For Ga2SbAs (R3m), we are looking for the share of Ga replaced by Al that gives a band gap of 0.451 eV within 0.030 eV. Each run is an r2SCAN calculation in GPAW. The available settings are 0, 62.5, 75 and 100 %, and nothing in between can be run.

The first run, at 0 %, gives 0.000 eV.

A value that is too low from the very end of the range narrows things down to one side. Our next run therefore used 75 %, and it returned 0.469 eV.

With 0.469 eV at 75 %, the target of 0.451 eV is met, and we stop there after two runs.